Which of these 9 crystals of space group Fm-3m has a shear modulus of 97.26 GPa, give or take 3.00 GPa? One candidate at a time, r2SCAN calculations in the unnamed plane-wave code answer that. Based on earlier calculations, the candidates have the following mean nearest-neighbour distance:

| candidate | mean nearest-neighbour distance (Å) |
|---|---|
| Cs2GePbI6 | 3.262 |
| BaTi2PbO6 | 2.147 |
| Ca2SiGeO6 | 1.950 |
| Ba2MgTeO6 | 2.146 |
| Ca6SiGeN2 | 2.592 |
| BaLaTi2O6 | 2.146 |
| CoPt7 | 2.765 |
| HfZn3 | 2.732 |
| Sr2HfGeO6 | 2.090 |

For crystals of space group Fm-3m, earlier results suggest that a larger mean nearest-neighbour distance usually comes with a lower shear modulus, so the choice follows that trend.

I began with Ca2SiGeO6 and got a shear modulus of 151.18 GPa. That is too high, so a crystal with a larger mean nearest-neighbour distance comes next: Ca6SiGeN2, whose mean nearest-neighbour distance is 2.592 Å. It gives 41.69 GPa. Drawing a straight line through the last two points, the target sits near a mean nearest-neighbour distance of 2.266 Å. The closest remaining candidate is BaTi2PbO6 at 2.147 Å, which gives 110.85 GPa. After three runs, I have to report no hit. The guiding rule, together with what the runs gave, puts the mean nearest-neighbour distance of the wanted crystal between 2.147 Å and 2.592 Å, with 97.26 GPa as the aim. No candidate left untried falls there. Nearest was BaTi2PbO6, with 110.85 GPa.